# Matching a wanted shear modulus across crystals that contain indium

Which of 14 crystals that contain indium has a shear modulus of 53 GPa, within 3 GPa? The shear modulus is calculated with SevenNet-0 in SevenNet 0.13.0, one candidate at a time. Table: formation energy for each candidate, taken from earlier calculations.

| candidate | structure | formation energy (eV/atom) |
|---|---|---|
| ScInSi2O7 | C2 | -2.743 |
| YGaIn2O6 | R3 | -2.125 |
| AlGaInSb3 | Cm | -0.146 |
| Y2Sc4AlIn3N10 | C2 | -1.123 |
| InAg2Ge | P4/mmm | 0.100 |
| YScInN3 | I4mm | -1.123 |
| AlIn4As5 | I-4 | -0.285 |
| AlGaInN3 | Cc | -0.625 |
| AlGaIn2Cd2O8 | C2/m | -1.750 |
| ScInO3 | R3c | -2.556 |
| ScAlInN3 | P3m1 | -0.862 |
| GaIn7N8 | Pmm2 | -0.001 |
| In8Ag3Au | Pm-3m | -0.099 |
| Zr4AlInC2 | P-6m2 | -0.707 |

The choice of candidate rests on a trend from earlier results for crystals that contain indium. Those with a higher formation energy mostly show a lower shear modulus.

1. For the first candidate, AlGaInSb3, the result is 14 GPa.
2. This is too low, so the next candidate has a lower formation energy: AlGaIn2Cd2O8, at -1.750 eV/atom. It gives 47 GPa.
3. A straight line through the last two results puts the target at a formation energy of about -2.042 eV/atom. Of the remaining candidates, YGaIn2O6 comes nearest, at -2.125 eV/atom, and gives 54 GPa.

That meets the tolerance. The search ends here after three runs.